# Adjusting the lattice parameter b of AlCo2Si2 (P-3m1) by share of Si replaced by Ge

Using PBEsol in VASP, we look for the share of Si replaced by Ge at which AlCo2Si2 (P-3m1) reaches a lattice parameter b of 3.981 Å, allowing a deviation of 0.006 Å. We cannot choose the setting freely, because runs are possible only at 0, 25, 50, 75 and 100 %.

We start at 0 % and obtain 3.894 Å. Since the first run, made at the end of the range, gave a value that was too low, every setting that could raise it lies on the same side. We take 25 % next and find 3.921 Å. Drawing a straight line through the last two results, we expect the target near 81 %. We run the closest available setting, 75 %, and obtain 3.985 Å. Since this lies within the tolerance, no further runs are needed. In total the search took three runs.